# Adjusting the shear strain between [0001] and [1-100] to set the mean nearest-neighbour distance of Au5Sn (R32)

We sought the shear strain between [0001] and [1-100] at which Au5Sn (R32) had a mean nearest-neighbour distance of 2.912 Å, within 0.002 Å, and answered the question with r2SCAN in VASP. Only the settings 0, +1.5, +3 and +4.5 % were open to calculation.

The search began at +1.5 %, where the value came out at 2.924 Å. As the result lay above the target and the direction was not yet known, a second run was made at +3 %. This gave 2.911 Å. Since the value was within the tolerance, the search concluded, having required two runs in all.